Among 13 crystals that contain silicon, which one has a band gap of 3.6 eV, to within 0.2 eV? Candidates are calculated one after the other with SCAN in GPAW. All calculations were performed on structures that had been relaxed beforehand with PBEsol. For all candidates, the mean atomic mass is available in advance. The values are as follows.

| candidate | mean atomic mass (u) |
|---|---|
| Si2GeO6 (C2) | 25 |
| ScVSiGe (Pmc2_1) | 49 |
| Si5Ge3SnC3 (P3m1) | 43 |
| HfSiC2 (P-4m2) | 58 |
| SiO2 (P3_121) | 20 |
| SiSn (wurtzite) | 73 |
| Si2GeSnO8 (P2) | 31 |
| Si3GeO8 (C2) | 24 |
| SiGeO4 (Cmmm) | 27 |
| LuNbSi2O8 (I-4m2) | 38 |
| Pd2Si (P-62m) | 80 |
| SnSiO4 (Cmmm) | 35 |
| HfSiC2 (P6_3mc) | 58 |

Among crystals that contain silicon, a higher mean atomic mass has mostly been found together with a smaller band gap in earlier results, and the search is directed accordingly. The first calculation is carried out for SnSiO4 and yields a band gap of 2.9 eV. The value lies below the target. The search therefore moves to Si2GeSnO8, whose mean atomic mass of 31 u is lower, and obtains 3.6 eV. This crystal is therefore the one sought, and the search ends after two runs.